# Crystals that contain phosphorus screened for minimum direct gap

I used GLLB-SC in GPAW to find which of 9 crystals that contain phosphorus reaches a minimum direct gap of 3.188 eV. The tolerance was 0.200 eV, and each run covered one candidate. The crystal structures had been relaxed beforehand with PBEsol, a different method from the one used here. The candidates and their known mean atomic mass:

```
candidate          mean atomic mass (u)
K4ZnP2 (R-3m)                        41
AlPO4 (P3_121)                       20
Ga2InSbP2 (I-4m2)                    73
Ca3AsPO8 (R3m)                       27
Al2GaAsP2 (P3m1)                     43
Al5GaP6 (Cm)                         33
Ga2InP3 (P3m1)                       58
Si3P4 (P31c)                         30
AlGaAsP (Pmm2)                       51
```

For crystals that contain phosphorus, earlier results link the two properties in opposite directions. Those with a higher mean atomic mass mostly have a smaller minimum direct gap. I picked candidates on that basis.

The search began with AlPO4. That gives 9.928 eV. Too high, so I picked Ga2InP3, whose mean atomic mass is higher at 58 u. Its result is 1.866 eV. The linear estimate from the last two results points to a mean atomic mass near 52 u. The closest remaining candidate is AlGaAsP, with 51 u. Its result is 2.351 eV. Joining the last two results with a straight line, the target falls at a mean atomic mass of about 39 u. Of the remaining crystals, K4ZnP2 is closest, at 41 u. It gives 3.326 eV. That matches the target of 3.188 eV. The search ends with this crystal, after four runs.